Selection by formation energy among crystals that contain niobium

Which of 11 crystals that contain niobium has a formation energy of -0.34 eV/atom, within 0.05 eV/atom? To answer this, the formation energy is computed for each candidate in turn, with PBEsol in VASP 6.6.1. Earlier calculations give the following values of volume per atom for the candidates.

```
candidate	structure	volume per atom (Å³)
Nb5Ge2SnC2	R3m	17.440
TaNb3Al4O16	Immm	10.314
TaNb3N4	Pmmm	10.496
Ta3Nb2Si5	Immm	16.591
HfTa6NbC4	Cm	13.875
TiNbSiGe	Pmmm	15.564
NbGa3	I4/mmm	15.427
Nb4N5	I4/m	11.016
NbPt4W6Mo	Pm	15.568
Nb4SiC3	P6_3/mmc	12.315
Ta5Nb2WC6	Pm	12.015
```

The choice was guided by a trend found in earlier results for crystals that contain niobium: where the volume per atom is larger, the formation energy is mostly higher as well.

1. Nb4N5 is calculated first and gives -1.28 eV/atom.
2. The result lies below the target, so HfTa6NbC4, whose volume per atom is larger at 13.875 Å³, is calculated next. It yields -0.64 eV/atom.
3. From the last two results, a linear estimate gives a volume per atom of roughly 15.215 Å³. The nearest remaining candidate, NbGa3, has 15.427 Å³ and gives -0.37 eV/atom.

As the result lies within the tolerance, the search ended with this crystal.